# Finding the biaxial strain in the (100) plane at which Si3Ge (Fmm2) reaches a chosen in-plane stress

For Si3Ge (Fmm2), the question is what biaxial strain in the (100) plane gives an in-plane stress of −1.50 GPa, within 0.30 GPa. Runs at different settings were calculated in UPET with PET-MAD-S 1.6. Only a fixed set of settings is available for the runs, namely -2, -1, +1 and +2 %.

Starting at +2 %, the calculated value is 3.06 GPa.

Because more stretching needs more tensile stress, and the value at this point is too high, it makes sense to move to +1 %. This run gave 1.55 GPa.

From the last two runs, a straight line would reach the target near −1.0 %. Since the nearest available setting is −1 %, the next run uses it and gives −1.57 GPa.

Since this lies within the tolerance, no further runs are needed.